Which of 11 crystals that contain tellurium has an effective electron mass of 0.308 mₑ, within 0.009 mₑ? To answer this, the effective electron mass of one candidate after another is calculated with PBE in VASP. The minimum direct gap of each candidate is already known from earlier calculations and is listed in the table below.

```
candidate           minimum direct gap (eV)
Zn2TeSe (R3m)                          0.48
Na6TeSCl2 (C2)                         2.17
Zn7Te2Se2S3 (Imm2)                     0.88
SrLi3GaTe4 (P-43m)                     0.70
ZnTe (P6_3mc)                          1.07
Pb3TeSeS (P3m1)                        0.60
Mg5Te3Se2 (Cm)                         2.03
LiInTe2 (I-42d)                        1.39
MgZn3Te4 (Pmm2)                        1.28
Al2Cu2TeSe3 (C2)                       0.81
Zn3GeTeSe2S (Pm)                       1.31
```

The search is guided by a trend seen in earlier results for crystals that contain tellurium, where a larger minimum direct gap mostly comes with a larger effective electron mass.

We begin with SrLi3GaTe4, for which the calculation gives 0.267 mₑ. The value is below the target. The next candidate therefore has a larger minimum direct gap: ZnTe, at 1.07 eV, gives 0.078 mₑ. Against the rule of thumb, ZnTe gave a value further from the target. The minimum direct gap alone does not decide the outcome, and the search goes on. To raise the value toward the target, we move to a larger minimum direct gap with Na6TeSCl2, whose minimum direct gap is 2.17 eV. Its result is 0.311 mₑ. This crystal is therefore the one that was looked for, and the search ends here.